Selecting among crystals of space group R3m by density

Among 10 crystals of space group R3m, we look for one with a density of 5.19 g/cm³, to within 0.07 g/cm³. Candidates are calculated one after another with PBEsol in the unnamed plane-wave code.

The table below lists the mean atomic mass of every candidate, known beforehand.

```
candidate    mean atomic mass (u)
Ga5AsP4                        55
Mg2Zn2TeSe3                    68
ZrSnS3                         61
K2Ga3In3                       79
Mg2Hg2TeSe3                   102
ZrTiPb2O6                      65
KClO3                          25
Al2BiSb                        96
Mg2Cd2TeSe3                    80
Ga5SbAs3P                      73
```

Earlier results for crystals of space group R3m show that those with a higher mean atomic mass mostly have a higher density. This guides the choice of the next candidate. First comes K2Ga3In3, whose density is 5.29 g/cm³. The result is too high. With a lower mean atomic mass of 68 u, Mg2Zn2TeSe3 is next and gives 4.39 g/cm³. The result is too low. With a higher mean atomic mass of 73 u, Ga5SbAs3P is next and gives 5.18 g/cm³. The match is within the tolerance, so the search over crystals is complete.